Calculations with PBEsol+D3(BJ) in GPAW 26.7.0 were performed for one candidate at a time, in order to identify among 10 crystals of space group R-3m one whose band gap is 2.58 eV, within 0.10 eV. Prior to these calculations, the structures were relaxed with r2SCAN.

Known values of mean atomic mass for the candidates are given in the table.

| candidate | mean atomic mass (u) |
|---|---|
| Bi2Te3 | 160.2 |
| AlAgS2 | 49.7 |
| AgSbTe2 | 121.2 |
| MgZnO2 | 30.4 |
| Bi | 209.0 |
| Rb2LiInCl6 | 50.5 |
| Rb4Au7Sn2 | 150.6 |
| AlAgSe2 | 73.2 |
| AlAgO2 | 41.7 |
| InCuSn | 99.0 |

In the search, use was made of the tendency, seen in earlier results for crystals of space group R-3m, of a higher mean atomic mass to go mostly with a smaller band gap. A value of 1.63 eV was obtained for the first candidate, AlAgS2. This result is too low, so a candidate with a lower mean atomic mass was taken next: MgZnO2, with a mean atomic mass of 30.4 u. It gave 2.60 eV. This crystal was therefore identified as the one sought, after two runs.